**In search of the right strain along [001] under uniaxial stress: the volume per atom of CaFe2O4 (Cmcm)**

The aim here is to find the strain along [001] under uniaxial stress at which CaFe2O4 (Cmcm) attains a volume per atom of 10.393 Å³, to within 0.006 Å³. The answer comes from calculations with rigid-ion Morse, run in LAMMPS. Within this study, a crystal can be computed at -1, 0, +1 and +2 % only.

The search begins at 0 %, where the result is 10.312 Å³.

It is well established that stretching a crystal usually gives it more volume. As the current result was too low, the setting +1 % was the sensible next choice, and it returned 10.353 Å³.

Drawing a straight line through the last two points places the target near +2.0 %. The run is made at +2 %, the nearest possible setting, and returns 10.392 Å³.

This satisfies the requirement. The setting +2 % gives 10.392 Å³, close enough to 10.393 Å³, after three runs.